## Selection of a crystal with a target volume per atom from crystals of three elements

A volume per atom of 8.1 Å³, within 0.8 Å³, was sought among 11 crystals of three elements by calculating one candidate at a time with PET-OMAD-S in UPET 0.3.1. The candidates are listed below together with their known mean atomic mass.

```
candidate  structure  mean atomic mass (u)
CdAu3Pb         P3m1                182.10
NiBiO3           R3c                 63.13
TiSiO4         P-3m1                 23.32
Ca2MgSe3       P-3m1                 56.90
Li8TiO6          R-3                 13.29
TaAlO4      I4_1/amd                 45.32
WMoO6           P4cc                 46.97
Cd2HgTe3          Pm                134.70
TaNbO5          I4mm                 50.55
BaAg2As2      I4/mmm                100.58
Cs2PbCl6       Fm-3m                 76.19
```

Earlier results for crystals of three elements show that those with a higher mean atomic mass mostly have a larger volume per atom. This relation was used to guide the choice of candidates.

1. For BaAg2As2, the first candidate, the calculation gave 22.7 Å³.
2. The target having been exceeded, Li8TiO6 was chosen for its lower mean atomic mass of 13.29 u. Its calculation gave 8.2 Å³.

The search was accordingly concluded, this crystal being the one that was looked for.